Among 9 mercury-doped crystals that contain arsenic, the search looks for a substitution energy of 0.64 eV, allowing 0.03 eV. Each candidate is calculated separately with PET-OMat-S in UPET. Known values of the distance to the site's neighbours, from previous calculations, for all candidates:

```
candidate     crystal structure                      defect  mean distance to neighbours (Å)
AlIn2As3                   Imm2  Hg-doped, cell of 30 atoms                             2.66
Al3Sb2As                   P3m1  Hg-doped, cell of 24 atoms                             2.75
GaIn2AsP2                  P3m1  Hg-doped, cell of 36 atoms                             2.57
CdSiAs2                   I-42d  Hg-doped, cell of 40 atoms                             2.69
Al2In3Sb3As2                R3m  Hg-doped, cell of 30 atoms                             2.80
Al3InSb3As                  R3m  Hg-doped, cell of 32 atoms                             2.78
Al5SbAs4                    R3m  Hg-doped, cell of 40 atoms                             2.67
GaAs                zinc blende  Hg-doped, cell of 32 atoms                             2.62
InAs                zinc blende  Hg-doped, cell of 32 atoms                             2.68
```

For mercury-doped crystals that contain arsenic, earlier results link a larger distance to the site's neighbours to a lower substitution energy in most cases. Candidates are chosen with this in mind.

The search starts with Hg-doped AlIn2As3, which gives 1.55 eV. This is too high, so the next candidate has a larger distance to the site's neighbours: Hg-doped Al2In3Sb3As2, with 2.80 Å. It gives 0.62 eV. This crystal is the one sought, and the search stops after two runs.